# Finding the right pressure for the lattice parameter a of HfGeO3 (Amm2)

We looked for the pressure that brings the lattice parameter a of HfGeO3 (Amm2) to 3.940 Å, with a tolerance of 0.005 Å, using PBE in VASP. The runs were limited to 0, 3, 6 and 9 GPa, so no other settings were available to us.

We started at 0 GPa and got 4.034 Å. Since pressure usually shortens the lattice parameters and our value was too high, it made sense to try 6 GPa next. That run gave 3.971 Å. Following a straight line through the two latest points, the target should be at roughly 9.0 GPa. At 9 GPa, the closest setting available, we get 3.942 Å. This is close enough to 3.940 Å, and we are done after three runs.